I searched 12 gallium-doped crystals for a substitution energy of 3.9 eV, allowing 0.1 eV either way, calculating one candidate at a time with PBE in the unnamed plane-wave code.

Earlier calculations give the distance to the site's neighbours for all candidates. I list them below.

| candidate | crystal structure | defect | mean distance to neighbours (Å) |
|---|---|---|---|
| TaSiC2 | P3m1 | Ga-doped, cell of 48 atoms | 2.0635 |
| Ti2Ta2Si3Ge | Pm | Ga-doped, cell of 32 atoms | 2.7416 |
| MgGeP2 | Pna2_1 | Ga-doped, cell of 32 atoms | 2.3762 |
| Ni2CuSn | Amm2 | Ga-doped, cell of 32 atoms | 2.6153 |
| CaHgGeSe3 | P-6 | Ga-doped, cell of 36 atoms | 2.3415 |
| SnSiO4 | Cmmm | Ga-doped, cell of 24 atoms | 2.0007 |
| SiGeO4 | Cmmm | Ga-doped, cell of 48 atoms | 1.9554 |
| Si5GeC4 | Imm2 | Ga-doped, cell of 30 atoms | 2.0255 |
| Zn2Al5 | C2/m | Ga-doped, +1.5% biaxial strain in the (001) plane, cell of 35 atoms | 2.8825 |
| FeNi3 | I4/mmm | Ga-doped, cell of 32 atoms | 2.5315 |
| TiPt3Si4 | Pm | Ga-doped, cell of 32 atoms | 2.6854 |
| MnS | I-4m2 | Ga-doped, cell of 32 atoms | 2.3701 |

The choice of candidates follows earlier results for gallium-doped crystals: there, those whose distance to the site's neighbours is larger mostly have a substitution energy that is lower. For the first candidate, Ga-doped TaSiC2, I obtained 1.4 eV. To bring the value up, I turned to a crystal with a smaller distance to the site's neighbours. That was Ga-doped SiGeO4, at 1.9554 Å, which gave 3.9 eV. This crystal is the one I was looking for, so the search ends here.